# Search over share of Pd replaced by Au for the longitudinal speed of sound of Pd (fcc)

Target: longitudinal speed of sound of Pd (fcc) at 3.2 km/s ± 0.1 km/s. Variable: share of Pd replaced by Au. Method PET-OMat-S, program UPET 0.3.1. Runs are available only at 0, 25, 50, 75 and 100 %.

Run 1, at 25 %: 4.0 km/s. To see which way to go from a value that is too high, run at 50 %. It gives 3.5 km/s. A line through the last two results gives about 65 %. Nearest setting is 75 %, result 3.2 km/s. The result is close enough to 3.2 km/s. Search ends.